# Which pressure yields the wanted lattice parameter c in MgTiO3 (P4mm)

Which pressure gives MgTiO3 (P4mm) a lattice parameter c of 4.39 Å? A deviation of up to 0.02 Å is accepted. The lattice parameter c is calculated with PBEsol in ABINIT 10.8.3. Only 0, 2.5, 5 and 10 GPa are open to calculation.

At 0 GPa, the result is 4.50 Å.

The result is too high, and pressure usually shortens the lattice parameters. So 5 GPa is the next setting. It yields 4.27 Å.

The linear estimate from the last two runs is about 2.4 GPa. We take 2.5 GPa, the nearest available, and obtain 4.38 Å.

Close enough to the target of 4.39 Å. The search ends after three runs.